Which of 9 films that contain tellurium has a minimum direct gap of 2.08 eV, within 0.07 eV? To find out, I calculated the minimum direct gap of the candidates one at a time with HSE06 in the unnamed plane-wave code.

As a starting point, here are the mean nearest-neighbour distances of the candidates from earlier calculations.

```
candidate           crystal structure    film  mean nearest-neighbour distance (Å)
LaBiTeO2(100)                    I4mm   4.0 Å                                 2.33
Al2CuAgTe4(100)                 I-42m  15.2 Å                                 2.59
Sc6TeO12(10-11)                   R-3  11.8 Å                                 1.95
Mg2CdHgTe4(11-20)                P3m1  11.4 Å                                 2.77
Zn4CdTeSe4(010)                  Imm2   6.2 Å                                 2.48
In2CuAgTe2Se2(100)                 C2  15.2 Å                                 2.56
MgZnTe2(110)                    I-42d  11.1 Å                                 2.66
Mg2Zn3TeSe4(11-20)                R3m   6.2 Å                                 2.47
In2GeTe(110)                    I-42d   6.8 Å                                 2.71
```

The search was guided by a trend seen in earlier results for films that contain tellurium, namely that a larger mean nearest-neighbour distance mostly comes with a smaller minimum direct gap.

The search began with MgZnTe2(110), which gave 2.94 eV. This value is too high. A larger mean nearest-neighbour distance was called for, so I chose Mg2CdHgTe4(11-20), at 2.77 Å, which gave 2.13 eV. This is the crystal sought. The search took two runs in total.